Which of the crystals that contain nitrogen has the wanted mean nearest-neighbour distance

This record follows a search through 9 crystals that contain nitrogen for a mean nearest-neighbour distance of 2.2719 Å, within 0.0300 Å. Each candidate is calculated in turn with PET-MAD-S 1.6, using UPET.

The table below gives the mean atomic mass of every candidate, which is known beforehand.

```
candidate,structure,mean atomic mass (u)
SiCN2,Pmn2_1,17.03
Zr3Hf2Si2N3,Immm,72.88
Al2Ga4In6As9N3,P3m1,72.42
MgSnN2,P3m1,42.76
B3AsN2,Imm2,22.56
In2PN,R3m,68.66
ZrNbN2,P-6m2,53.04
Ga3In5N8,Cmm2,55.96
SiSn2N4,P2_1/m,45.93
```

The choice is guided by what earlier results show for crystals that contain nitrogen: where the mean atomic mass is higher, the mean nearest-neighbour distance is mostly larger as well.

The first candidate is SiCN2, whose mean nearest-neighbour distance comes out at 1.5435 Å.

Since the value falls short of the target, In2PN was taken next because of its higher mean atomic mass of 68.66 u. The result is 2.2680 Å.

This crystal is the one the search was for. It took two runs to find it.